### Adjusting the share of Al replaced by Sc to set the maximum zone-centre vibration frequency of GaAlAs2 (P3m1)

Let us ask at what share of Al replaced by Sc the maximum zone-centre vibration frequency of GaAlAs2 (P3m1) equals 283 cm⁻¹, allowing a tolerance of 4 cm⁻¹. The answer comes from calculations with PET-MAD-S 1.6, made in UPET. For this question the available settings are 0, 33.3, 66.7 and 100 %, and the answer must be drawn from among them.

Starting at 0 %, we find 361 cm⁻¹. The first run used a setting at one end of the available range, and its value came out too high. Only the settings on one side of it therefore remain, and the next is 33.3 %, which gives 353 cm⁻¹. Continuing in the same direction to 66.7 %, since the last step fell short, we find 344 cm⁻¹. The direction was right but the distance too small. The next run, at 100 %, gives 283 cm⁻¹. This lies within the tolerance of the target, so the search ends after four runs.

The following table summarizes the runs just described, listed in the order in which they were made.

```
share replaced (%),max. vibration at Γ (cm⁻¹)
0,361
33.3,353
66.7,344
100,283
```